## Strain along [100] under uniaxial stress as a control on the Fermi velocity of InBi (Immm)

The task: find the strain along [100] under uniaxial stress at which InBi (Immm) has a Fermi velocity of 11.62 ×10⁵ m/s, within 0.01 ×10⁵ m/s. We calculate with PBE in FLEUR. Before these calculations, we relax the crystal structures with PBEsol. We treat the settings as a discrete list: -1, -0.5, 0, +0.5 and +1 %. A run at any value outside this list is not possible.

Our first setting is 0 %. It gives 11.56 ×10⁵ m/s. The result is below the target. To find the direction, we run at +1 % as well, and obtain 11.49 ×10⁵ m/s. A linear estimate from the last two runs points to about -0.86 %. We run at -1 %, the closest setting we have, and get 11.68 ×10⁵ m/s. If we draw a straight line through the last two results, it hits the target near -0.37 %. At -0.5 %, the nearest setting, we obtain 11.62 ×10⁵ m/s. We are now within the tolerance, so no further run is needed. The search takes four runs in total.

For reference, the table sets out all the runs so far, from first to last.

```
strain (%)  mean Fermi velocity (×10⁵ m/s)
0                                    11.56
1                                    11.49
-1                                   11.68
-0.5                                 11.62
```